Our question is which of 10 crystals of space group P2/m has a band gap of 1.37 eV, allowing a tolerance of 0.08 eV. We calculate the band gap with mBJ in VASP, one candidate after another. Before these calculations, the crystal structures had already been relaxed with a different method, r2SCAN. Before calculating anything, we collect the known mean atomic mass of every candidate in a table.

| candidate | mean atomic mass (u) |
|---|---|
| YAl5N6 | 25.7 |
| Y3Sc2GaN6 | 42.5 |
| Cd8SeS7 | 75.2 |
| Ca5ZnO6 | 30.1 |
| YSc4AlN6 | 31.6 |
| Sc3AlN4 | 27.2 |
| MgZn4CdO6 | 41.2 |
| Mg2ZnCd3Se6 | 77.1 |
| YScIn2N4 | 52.4 |
| MnGaTe2I | 101.4 |

Earlier work on crystals of space group P2/m shows a trend that helps here, since a higher mean atomic mass tends to come with a smaller band gap. Following this trend, we can pick the next candidate more sensibly.

Our first choice is Mg2ZnCd3Se6. Its band gap turns out to be 0.74 eV. This is too low, so we next try a crystal with a lower mean atomic mass: Cd8SeS7, whose mean atomic mass is 75.2 u. It gives 1.30 eV. Since this result falls within the tolerance, we have found the crystal that matches 1.37 eV, after two runs.